At which share of Si replaced by Sn does the lattice parameter a of Si3Ge3N8 (P-6) reach 8.422 Å, within 0.030 Å? To answer this I ran calculations with PBEsol in VASP 6.6.1. The calculations can only be carried out at 0, 33.3, 66.7 and 100 %, so the answer is limited to these settings.

The first run, at 66.7 %, gave 8.123 Å. This value is too low. As one run does not show which way to go, I tried 33.3 % next, which gave 8.067 Å.

The last step went the wrong way, so the next run was on the other side, at 100 %. It gave 8.412 Å. With this result the target is met within the tolerance, after three runs.